# Finding the biaxial strain in the (001) plane at which InBAs2 (P-4m2) reached a chosen mean nearest-neighbour distance

The task was to find the biaxial strain in the (001) plane that brought the mean nearest-neighbour distance of InBAs2 (P-4m2) to 2.318 Å, within 0.002 Å. Each run was a PBE calculation done in VASP. We could only run calculations at 0, +1.5, +3 and +4.5 %, so we limited the search to these settings.

As a starting point we chose +4.5 %. The result was 2.351 Å. At this point the value was too high. We knew that stretching a crystal usually moves its atoms apart, so we chose +3 % as the next setting, on the side that this pointed to. It gave 2.334 Å. From the last two points, a straight line gave about +1.6 % for the target. The nearest available setting was +1.5 %. It gave 2.318 Å. The value lay within the tolerance, and the search was complete after three runs.